Calculations with PBE in the unnamed code were used to find the biaxial strain in the (0001) plane at which Co2Cu3 (R-3m) attains a density of 8.935 g/cm³, within 0.009 g/cm³. Calculations can be performed only at the following settings: -0.5, 0, +0.5 and +1 %.

The first run, at 0 %, gave 8.877 g/cm³. Because stretching a crystal usually lowers its density, a value that is too low indicates on which side the next setting should lie. Accordingly, -0.5 % was tried, with a result of 8.939 g/cm³.

As this falls within the tolerance, no further settings were examined. Between the runs, exactly 8.935 g/cm³ is reached by interpolation at about -0.468 %.